At which pressure does the mean nearest-neighbour distance of Ni3Cu4 (I4/mmm) reach 2.450 Å, within 0.004 Å? EAM calculations in LAMMPS 22 Jul 2025 answer this. The available settings are 0, 4, 8, 12 and 16 GPa, and no others.

Starting point: 0 GPa, giving 2.521 Å. The current result is too high. Because pressure usually brings the atoms closer together, the step goes to 4 GPa. It gives 2.500 Å. A straight line through the last two runs reaches the target near 13.5 GPa. The nearest available setting is 12 GPa, which gives 2.465 Å. A linear estimate based on the last two runs gives about 15.4 GPa. The closest setting available is 16 GPa, with 2.450 Å. The result is close enough to 2.450 Å, and the search ends here.